## A crystal with a set band gap, sought among crystals that contain oxygen

Which of 12 crystals that contain oxygen has a band gap of 3.3 eV, within 0.1 eV? Candidates are calculated one after another with r2SCAN, run in GPAW 26.7.0. Structures were relaxed beforehand with PBEsol, not with the method used here.

The mean atomic mass of each candidate is already known and is listed below.

```
candidate	mean atomic mass (u)
ScInCu2O4 (C2/m)	44
Y3TaO7 (Cmme)	51
Li2ZrWO6 (R3)	38
K2TaPO6 (Fm-3m)	39
La2GePbO6 (P4/mmm)	65
SiO2 (P6_222)	20
Ta2NbWO8 (P-1)	64
SnSiO4 (C222_1)	35
Lu2InSbO6 (R3)	68
NaLaTi2O6 (I-42m)	35
ScAlIn2O6 (R3)	40
TaAsO4 (Cmmm)	53
```

Among crystals that contain oxygen, a higher mean atomic mass has mostly gone with a smaller band gap in earlier results. The choice is guided by this.

1. First candidate: Y3TaO7. Result: 2.5 eV.
2. Too low. Next comes ScInCu2O4, whose mean atomic mass is lower (44 u). Result: 1.5 eV.
3. The result for ScInCu2O4 moved away from the target, against the rule of thumb. So the mean atomic mass is not all that counts. The search continues. To bring the result up, SnSiO4 is calculated next, with a lower mean atomic mass of 35 u. It gives 3.7 eV.
4. The last two results, joined by a straight line, point to a mean atomic mass of about 37 u. Nearest among those left is Li2ZrWO6 (38 u), which gives 3.6 eV.
5. The result is too high, so a crystal with a higher mean atomic mass is taken next: ScAlIn2O6, with 40 u. It gives 3.2 eV.

The crystal sought has been found.